The question is which of 8 crystals of space group P3m1 has an effective electron mass of 1.1 mₑ to within 0.1 mₑ. The effective electron mass is obtained candidate by candidate from PW91 calculations in VASP 6.6.1.

We begin from the minimum direct gaps obtained in earlier calculations, shown for each candidate in the table that follows.

| candidate | minimum direct gap (eV) |
|---|---|
| Mg2Zn4Se5S | 1.470 |
| Si3Ge | 0.617 |
| Zn6Te2Se3S | 0.331 |
| ZrHfSnO6 | 3.034 |
| LaScO3 | 3.654 |
| Zn3TeSeS | 0.332 |
| Zn2CdHgS4 | 0.609 |
| Ga2InAsP2 | 0.370 |

For crystals of space group P3m1, earlier results indicate that the minimum direct gap and the effective electron mass mostly rise together, with a larger minimum direct gap going with a larger effective electron mass. We let this guide the search.

1. Zn3TeSeS is calculated first, and its effective electron mass is 0.1 mₑ.
2. Since the result is below the target, we turn to a crystal with a larger minimum direct gap, namely LaScO3 (3.654 eV). It gives 1.1 mₑ.

This is the crystal we were looking for, so the search ends here after two runs.